This search concerned the share of O replaced by P needed for TaInO4 (P2/c) to reach a gap between filled and empty levels of 1.368 eV, within 0.100 eV. The gap between filled and empty levels was calculated with r2SCAN, using VASP 6.6.1. The calculations were restricted to the settings 0, 3.12, 6.25 and 12.5 %, and no other values were accessible.

A first run was made at 12.5 % and gave 0.000 eV.

Since the first run was at the limit of the range and gave too low a value, every remaining candidate lay on one side of it. The following run used 3.12 % and returned 1.425 eV.

That value was close enough to 1.368 eV, and no further runs were made. In total the search took two runs.

By interpolation between the runs, the value of exactly 1.368 eV would have been obtained at about 3.50 %.